This search concerns SnC (wurtzite) and its volume per atom. The target is 15.551 Å³, with a tolerance of 0.200 Å³. The setting to vary is the share of Sn replaced by Hf, and the runs use PET-MAD-S 1.6 in UPET 0.3.1. We can run calculations at the following settings only: 0, 16.7, 50, 83.3 and 100 %.

The first run is at 16.7 %. It gives 16.061 Å³. The value so far is too high. The direction of change is not yet known. A run at 83.3 % is made to find it. It gives 14.973 Å³.

The last two runs define a straight line. That line meets the target at about 48 %. The next run is at the nearest available setting, 50 %, and gives 15.886 Å³. Between 50 % and 83.3 % the result passes the target of 15.551 Å³. Neither of these neighbouring settings lands within the tolerance. There is no further setting between them. The closest is 50 %, giving 15.886 Å³. Linear interpolation places the target at about 62 %.